### HfTiSiGeO8 (I-4m2): the pressure required for a given band gap

It was to be found at which pressure the band gap of HfTiSiGeO8 (I-4m2) comes to 1.27 eV, within 0.04 eV. For this, calculations were run with PBEsol in GPAW 26.7.0. Calculations are restricted to the settings 0, 5, 10 and 20 GPa, and no others can be run.

A value of 1.06 eV was obtained from the first run, at 0 GPa. Since the first run already used an extreme setting and its value came out too low, the search could only continue in one direction. The next run was made at 5 GPa, which gave 1.29 eV. With this result the target of 1.27 eV is reached within the tolerance, and the search was ended after two runs. From interpolation between the runs, about 4.57 GPa would be needed for exactly 1.27 eV.